The phonon-limited electron mobility at 300 K normal to the strained plane of HfGeO4 (Cmmm) is to be brought to 247.5 cm²/(V s), within 1.0 cm²/(V s), by adjusting the biaxial strain in the (001) plane. Each run is an r2SCAN calculation in VASP. The mobility also draws on other calculations: HSE06 bands from VASP, and GGA electron–phonon couplings from Quantum ESPRESSO. Only the settings 0, +1, +2 and +3 % may be used for the runs.

A first run at 0 % gives 278.1 cm²/(V s).
At the extreme setting used first, the value was too high. This leaves only the settings on one side to be tried. The run at +1 % gives 277.5 cm²/(V s).
Further along in the same direction, at +2 %, the result is 261.2 cm²/(V s).
From the last two runs, a linear estimate puts the target at about +2.8 %. At +3 %, the nearest setting to this, the result is 248.2 cm²/(V s).
The result meets the target within the tolerance, and the search stops here, after four runs.

All runs are summarised in the table below, in chronological order.

```
strain (%)	phonon-limited electron mobility at 300 K normal to the strained plane (cm²/(V s))
0	278.1
1	277.5
2	261.2
3	248.2
```